The task is to find a crystal with a formation energy of −0.777 eV/atom among 10 crystals of space group P2/m. A result within 0.030 eV/atom counts. We run PBE in GPAW 26.7.0, one candidate at a time. To guide the choice, we use the mean atomic mass. It is known for all candidates, as listed below.

| candidate | mean atomic mass (u) |
|---|---|
| ZrNb5 | 93 |
| Na2LiBi3S6 | 73 |
| Mg3Sn3Se2S4 | 60 |
| BaZrAl4Si2Ge2 | 54 |
| MnFe2Pt3 | 125 |
| RuMo7 | 97 |
| Sn6Se5S | 95 |
| MnCoSb4 | 100 |
| Na4MnNiCl8 | 35 |
| Cu7AuO4 | 59 |

For crystals of space group P2/m, past results show a trend. When the mean atomic mass is higher, the formation energy is mostly higher as well. We let this guide the search. The first candidate is MnFe2Pt3. Its formation energy comes out at −0.240 eV/atom. Above the target, so the next candidate should have a lower mean atomic mass. ZrNb5, at 93 u, gives 0.039 eV/atom. This is a setback. ZrNb5 took us away from the target, against the rule of thumb. The mean atomic mass alone does not decide the result. We go on. Since the value exceeds the target, the next candidate should have a lower mean atomic mass. This is Na4MnNiCl8, at 35 u, which yields −1.416 eV/atom. From a straight line through the last two results, we expect the target near a mean atomic mass of 60 u. Among those left, Mg3Sn3Se2S4 is nearest, with 60 u. There we get −0.787 eV/atom. We have found the crystal we were looking for. The search is over.